The task is to find the share of Cd replaced by Zn at which the Debye temperature of CdTe (zinc blende) reaches 194 K, within 3 K. We answer this with LDA calculations in the unnamed plane-wave code. Only the settings 0, 25, 50, 75 and 100 % can be used for runs.

Our first setting is 75 %. The result is 211 K. This is above the target, and one run does not show which way to go, so a second run is made at 25 %. It gives 180 K. The linear estimate from the last two runs is about 48 %, so the next run is at 50 %, the nearest available setting. It gives 194 K. Since this is close enough to 194 K, within the tolerance, no further runs are needed. The search took three runs in total.